**Finding the biaxial strain in the (0001) plane that gives Cr2PdRuP4 (P-3m1) a wanted strain normal to the plane**

The question is which biaxial strain in the (0001) plane gives Cr2PdRuP4 (P-3m1) a strain normal to the plane of −1.33 %, to within 0.30 %, and it is answered by PBE calculations in VASP 6.6.1. Calculations are available only at -2.4, -1.2, +1.2 and +2.4 %, so the answer has to be chosen from among these settings.

The search opens with a run at +2.4 %, which gives −2.09 %. The result up to now is too low. It is known that a crystal that is stretched in a plane usually gets thinner across it, so the setting should be changed in that sense, and we therefore try +1.2 %, obtaining −1.18 %. This meets the target of −1.33 % within the tolerance, which ends the search.